We seek the share of In replaced by Ga at which the density of AlIn3O6 (R3) reaches 6.361 g/cm³ within 0.040 g/cm³, using calculations with PBE in VASP. Computations were restricted to 0, 33.3, 66.7 and 100 %.

The first run, at 100 %, gives 5.656 g/cm³.
The first run used an extreme setting and gave a value below the target, so only settings on one side remain. The next is 66.7 %, which gives 5.961 g/cm³.
From a straight line through the last two results, the target lies at about 23 %. We run at 33.3 %, the nearest setting available, and obtain 6.353 g/cm³.
This meets the target within tolerance, which ends the search.